**Candidate search by Debye temperature across crystals with the hcp structure**

This memo reports a search among 9 crystals with the hcp structure for one with a Debye temperature of 168 K, to within 20 K. Candidates are calculated one after another with PET-OMat-S using UPET. Earlier calculations give the mean nearest-neighbour distance for every candidate, as listed below.

| candidate | mean nearest-neighbour distance (Å) |
|---|---|
| Zr | 3.182 |
| Ru | 2.659 |
| Au | 2.916 |
| Rb | 5.047 |
| Mg | 3.169 |
| Sc | 3.209 |
| Fe | 2.407 |
| Co | 2.468 |
| Re | 2.755 |

Guided by earlier results for crystals with the hcp structure, where a larger mean nearest-neighbour distance mostly came with a lower Debye temperature, the search picks candidates accordingly.

First up is Au, at 109 K. That is too low, so a crystal with a smaller mean nearest-neighbour distance is next: Ru, with a mean nearest-neighbour distance of 2.659 Å. It gives 525 K. A straight line through the last two results puts the target at a mean nearest-neighbour distance of about 2.880 Å. Of the remaining candidates, Re comes nearest (2.755 Å), and it gives 353 K. After three runs, the search ends without a candidate. The guiding rule and the data collected place the required mean nearest-neighbour distance between 2.755 Å and 2.916 Å, and no remaining untried candidate lies there. Closest result: Au, with 109 K.